Selecting a crystal by ionisation energy from films with (001) faces

To find which of 15 films with (001) faces has an ionisation energy of 4.554 eV within 0.200 eV, I calculated the candidates one by one using VASP at the r2SCAN level. For each candidate, the mean nearest-neighbour distance was already available from earlier calculations. These values are as follows.

| candidate | crystal structure | film | mean nearest-neighbour distance (Å) |
|---|---|---|---|
| CdCl2(001) | Pnnm | 9.7 Å | 2.552 |
| BaSe(001) | rock salt | 13.3 Å | 3.266 |
| CsBaI3(001) | Pnma | 10.1 Å | 3.527 |
| PbS(001) | rock salt | 8.9 Å | 2.877 |
| HfO2(001) | P4_2/mnm | 4.8 Å | 1.985 |
| SnO2(001) | Fd-3m | 6.7 Å | 2.064 |
| YbTe(001) | rock salt | 9.3 Å | 3.104 |
| LaLuO3(001) | P2_1/m | 13.3 Å | 2.229 |
| Hf2N2O(001) | C2/c | 7.2 Å | 2.045 |
| NaMgSb(001) | P4/nmm | 7.6 Å | 3.068 |
| MgF2(001) | rutile | 4.5 Å | 1.886 |
| NaReO4(001) | I4_1/a | 5.8 Å | 1.856 |
| RuTe2(001) | Pa-3 | 9.6 Å | 2.583 |
| AlGaS3(001) | C2/m | 6.8 Å | 2.232 |
| BaCuO2(001) | Cmcm | 8.0 Å | 2.056 |

Among films with (001) faces, a larger mean nearest-neighbour distance has mostly gone with a lower ionisation energy in earlier results. This guided the choice of candidates. A first calculation for RuTe2(001) gave 4.919 eV. As the result was above the target, the next candidate needed a larger mean nearest-neighbour distance. PbS(001), with 2.877 Å, gave 4.611 eV. This crystal is the one that was sought, and the search ended after two runs.